# Locating a wanted formation energy among crystals that contain cobalt

For 10 crystals that contain cobalt I look for a formation energy of -0.356 eV/atom, allowing 0.020 eV/atom. The formation energy is calculated in GPAW with PBE, one candidate after another. The table below gives the known mean atomic mass of all candidates.

| candidate | structure | mean atomic mass (u) |
|---|---|---|
| MnFe2Co8Ni | Cmm2 | 58.1 |
| CoPdSi4 | R-3m | 46.3 |
| MnFeCo2Ni4 | Pmm2 | 57.9 |
| AlCo2Cu | P-6m2 | 52.1 |
| AlInCoRu | P4mm | 75.5 |
| Al3CoNiRu | P4mm | 49.9 |
| ZnCo3Si5 | P3m1 | 42.5 |
| CdFeCo2 | P4/mmm | 71.5 |
| TiAlCo | P3m1 | 44.6 |
| BaCoCO2 | P4/mmm | 48.1 |

In earlier results for crystals that contain cobalt, crystals with a higher mean atomic mass mostly had a higher formation energy. I rely on this when picking the next candidate.

1. The first candidate is Al3CoNiRu, and its formation energy comes out as -0.630 eV/atom.
2. To bring the value up I take MnFe2Co8Ni, whose mean atomic mass of 58.1 u is higher. It yields 0.043 eV/atom.
3. From the last two results, a straight line points to a mean atomic mass of about 53.2 u. I take AlCo2Cu, whose mean atomic mass of 52.1 u is the closest remaining, and get 0.003 eV/atom.

After three runs, I have not found a suitable crystal. The results and the search rule place the mean atomic mass of the wanted crystal between 49.9 u and 52.1 u, and no candidate left untried lies in that interval. The nearest value I obtained was -0.630 eV/atom, for Al3CoNiRu.